We seek the biaxial strain in the (001) plane that brings the mean nearest-neighbour distance of Zr2InCoNi (Cmmm) to 2.672 Å. The tolerance is 0.002 Å. Calculations use PET-OMat-S in UPET. Calculations are available only at -1.5, -0.75, 0, +0.75 and +1.5 %.

The first run, at -0.75 %, gives 2.649 Å. The current result is too low. It is known that stretching a crystal usually moves its atoms apart. The search therefore moves to 0 %, which gives 2.661 Å.

A linear estimate from the last two runs gives about +0.69 %. We run at +0.75 %, the closest setting, and obtain 2.672 Å. It matches the target of 2.672 Å within the tolerance. No further runs are needed.